## Search over biaxial strain in the (001) plane for a chosen in-plane stress of Ge2Sn4Te3Se3 (P2/m)

For Ge2Sn4Te3Se3 (P2/m), the biaxial strain in the (001) plane is varied until the in-plane stress reaches -0.296 GPa within 0.070 GPa. Each run is a PET-MAD-S 1.6 calculation in UPET. At present, the runs are limited to -1, -0.5, +0.5 and +1 %.

Starting at -1 % gives a value of -0.656 GPa.

So far the result is too low, and more stretching needs more tensile stress. This points to -0.5 % as the next setting. It gives -0.324 GPa.

That result is close enough to -0.296 GPa, and the search stops after two runs.